We look for the share of Ba replaced by Sr that brings the volume per atom of BaS (rock salt) to 29.35 Å³, within 0.30 Å³, calculating each setting with r2SCAN in GPAW. Only the settings 0, 25, 75 and 100 % are available, so the search is limited to these values.

We start at 0 % and get 33.39 Å³. The value from the first run, made at the extreme setting, is too high. With only one direction left, we take 75 % next. The result is 29.21 Å³. This meets the target of 29.35 Å³ within the tolerance. The search is complete.